Using VASP with PBEsol, we search for the strain along [1-100] under uniaxial stress at which the volume per atom of LiAgCl2 (R-3m) comes to 18.49 Å³ within 0.01 Å³. We can run calculations at -1.6, -0.8, 0, +0.8 and +1.6 %, and at no other settings.

At 0 %, the starting point, the result is 18.45 Å³. So far the value is too low. Since stretching a crystal usually gives it more volume, the next run moves to the side that this points to, with +0.8 %, and gives 18.49 Å³. That is within the tolerance, so the search stops here.